Goal: the pressure where AlGa3P4 (Amm2)'s band gap comes to 1.42 eV, within 0.01 eV. Calculations are done with PBEsol in VASP. Runs are possible only at 0, 1.5, 3, 4.5 and 6 GPa.

First run: 0 GPa. Result: 1.44 eV. The first run sat at an end of the range. Its value was too high. So only the settings on one side are left. We try 3 GPa next and get 1.39 eV.

A straight line through the last two runs reaches the target at about 1.2 GPa. The nearest available setting is 1.5 GPa. It gives 1.42 eV. The value lies within the tolerance, so we stop.